A crystal with an elastic constant C33 of 298 GPa, to within 8 GPa, is to be found among 9 crystals that contain aluminium. Each candidate is calculated in turn with SevenNet-0 in SevenNet.

Values of the mean nearest-neighbour distance from earlier calculations are given below for all candidates.

| candidate | structure | mean nearest-neighbour distance (Å) |
|---|---|---|
| Hf2AlCu | P3m1 | 2.706 |
| K2Al2SO3 | R-3m | 2.214 |
| Al4SbPN2 | P3m1 | 2.145 |
| AlGaIn3P5 | R3m | 2.460 |
| BaAl2AuGe | I4mm | 2.759 |
| Al3SbAs2 | P3m1 | 2.496 |
| AlWN2 | P3m1 | 1.935 |
| Al8Co | I4/mmm | 2.676 |
| LaLuAl2O6 | P-3m1 | 1.953 |

The choice was guided by earlier results for crystals that contain aluminium, in which the elastic constant C33 is mostly lower where the mean nearest-neighbour distance is larger. The calculation for the first candidate, K2Al2SO3, yields 99 GPa. A crystal with a smaller mean nearest-neighbour distance is required, as the last value is too low. AlWN2, whose mean nearest-neighbour distance is 1.935 Å, yields 439 GPa. A straight line through the last two results puts the target at a mean nearest-neighbour distance of about 2.051 Å. Of the remaining candidates, Al4SbPN2 comes closest with 2.145 Å, and it gives 131 GPa. A straight line through the last two results puts the target at a mean nearest-neighbour distance of about 2.031 Å. Of the remaining candidates, LaLuAl2O6 comes closest (1.953 Å), and it gives 269 GPa. The search is concluded without a match. From the results obtained and the rule used to guide the search, the wanted crystal is expected to have a mean nearest-neighbour distance between 1.935 Å and 1.953 Å, but none of the untried candidates falls within this interval. The closest value found was that of LaLuAl2O6, 269 GPa.